Finding the biaxial strain in the (100) plane at which LiBeAs (P4/nmm) reaches a given in-plane stress

Runs with PET-OMat-S in UPET 0.3.1 were made to find the biaxial strain in the (100) plane at which LiBeAs (P4/nmm) had an in-plane stress of -4.632 GPa, within 0.400 GPa. Calculations could be carried out only at -3, -1.5, +1.5 and +3 %.

A first calculation was made at +1.5 %. The result was 2.085 GPa. At this point the result was too high. It is known that more stretching needs more tensile stress. The search therefore moved to -1.5 %, which gave -2.183 GPa. Following a straight line through the last two points, the target was expected at about -3.2 %. The next run, at -3 %, gave -4.558 GPa. This was within the tolerance of the target, and the search ended after three runs.